# Tuning the in-plane stress of TaNbCN (P4/mmm) by biaxial strain in the (001) plane

At what biaxial strain in the (001) plane would the in-plane stress of TaNbCN (P4/mmm) reach -10.13 GPa, within 2.00 GPa? Calculations with PBE in CP2K were used to find out. Only a fixed set of settings was available for the simulations: -2.4, -1.2, +1.2 and +2.4 %.

The initial run was made at +2.4 % and gave 16.32 GPa. The value so far was too high. Since more stretching needs more tensile stress, the next run used +1.2 %, which gave 8.74 GPa. Since the last step had not gone far enough, a run at -2.4 % followed. It gave -21.76 GPa. Fitting a straight line to the last two runs gave an estimate of about -1.0 %. The closest available setting was -1.2 %, and it yielded -10.00 GPa. That settled it. The result lay within the tolerance, and four runs had been enough.

The table that follows records all the runs in the order they took place.

| strain (%) | in-plane stress (GPa) |
|---|---|
| 2.4 | 16.32 |
| 1.2 | 8.74 |
| -2.4 | -21.76 |
| -1.2 | -10.00 |